Problem: which of 8 crystals that contain copper has a shear modulus of 87.3 GPa, within 2.0 GPa? The shear modulus is calculated for one candidate at a time with PET-OMat-S in UPET. Before starting, we collect the volume per atom of each candidate from earlier calculations in a table.

| candidate | structure | volume per atom (Å³) |
|---|---|---|
| Ce4Cu2AgAu | Pmmm | 21.985 |
| VCu3SeS3 | R3m | 20.359 |
| Cu3Au | Cu3Au type | 13.382 |
| Al4Co2CuRu | I4/mmm | 12.493 |
| Al2CuRu | P4/mmm | 13.419 |
| TiAlCu6 | Pmm2 | 12.622 |
| BeCu2SnSe4 | Aem2 | 22.301 |
| Al3In3Co2Cu2 | Pm | 16.480 |

Since earlier results for crystals that contain copper show that a larger volume per atom mostly comes with a lower shear modulus, the volume per atom serves as a guide.

1. To start, we take VCu3SeS3, which gives 24.9 GPa.
2. As the value falls short of the target, the next candidate should have a smaller volume per atom. This is Al4Co2CuRu, at 12.493 Å³, which gives 88.3 GPa.

With this crystal the search ends after two runs.